**Selection by mean nearest-neighbour distance from crystals that contain zinc**

Candidates are taken from 11 crystals that contain zinc and calculated one by one with the unnamed code at the r2SCAN+rVV10 level, until one has a mean nearest-neighbour distance within 0.03 Å of 2.22 Å.

Mean atomic mass is already known for each candidate:

| candidate | structure | mean atomic mass (u) |
|---|---|---|
| Ca3ZnO4 | P4/mmm | 31.2 |
| ZnCoTe2 | P-4m2 | 94.9 |
| ZnCd2O3 | Imm2 | 56.4 |
| ZnSb | Pbca | 93.6 |
| ZnMoO4 | P2/c | 37.6 |
| ZnSnS2 | P-6m2 | 62.1 |
| MgZnO2 | Pmn2_1 | 30.4 |
| ZnBe3Te2SeS | Cm | 57.3 |
| ZnBe3Se3S | R3m | 45.2 |
| ZnPbO2 | P4mm | 76.1 |
| MgZnSeS | P3m1 | 50.2 |

Among crystals that contain zinc, a higher mean atomic mass has mostly gone with a larger mean nearest-neighbour distance in earlier results, and the search uses this. MgZnO2 is calculated first. Result: 1.96 Å. The value is too low. MgZnSeS, whose mean atomic mass is higher at 50.2 u, is calculated next and gives 2.42 Å. Fitting a straight line to the last two points gives a mean atomic mass of about 41.6 u. ZnBe3Se3S, at 45.2 u, is the nearest match left. It yields 2.20 Å. The crystal sought has been found, after three runs.